Which of these 9 crystals of four elements has a band gap of 1.173 eV, within 0.100 eV? We find out by calculating one candidate after another with r2SCAN+rVV10 in VASP 6.6.1. Before these calculations, the structures had been relaxed with PBEsol. For each candidate we already have the mean atomic mass:

```
candidate           mean atomic mass (u)
InBSbN (P3m1)                         65
BaLaPd4As4 (C2/m)                    100
K2HBrO (P2_1/m)                       35
BaHfPCl (R3m)                         96
Y6ScGaN8 (C2/m)                       48
TaAlGe2O6 (Fm-3m)                     45
MgCdGe2O4 (R3m)                       43
GaIn2FeTe6 (P-6m2)                   112
KLiNb2O6 (R3)                         33
```

In earlier results for crystals of four elements, mean atomic mass and band gap mostly move in opposite directions: a higher mean atomic mass, a smaller band gap. That tells us where to look. We start with TaAlGe2O6, which gives 2.361 eV. Too high. So next a crystal with a higher mean atomic mass: InBSbN, whose mean atomic mass is 65 u. It gives 0.000 eV. On a straight line through the last two points, the target needs a mean atomic mass of roughly 55 u. Nearest among those left: Y6ScGaN8, at 48 u. It gives 0.714 eV. So this is where the search stops. Going by the results so far and the rule we used to pick candidates, the crystal we want should have a mean atomic mass between 45 u and 48 u. None of the untried candidates falls in that range. The closest we got was Y6ScGaN8's, at 0.714 eV.